# Share of Se replaced by Te required for a target lattice parameter a in LiAlSe2 (I-42d)

Calculations with PBEsol in the unnamed code determine the share of Se replaced by Te at which LiAlSe2 (I-42d) has a lattice parameter a of 5.9651 Å, to within 0.0200 Å. The available settings are limited to 0, 25, 75 and 100 %.

Starting at 75 %, the calculation gives 6.2164 Å. Since the value is too high and a single run gives no direction, the next run is at 100 %. Result: 6.3342 Å. A straight line through the last two runs reaches the target at about 22 %. The nearest available setting, 25 %, gives 5.9774 Å. The target was 5.9651 Å. This result is within tolerance, and the search stops here.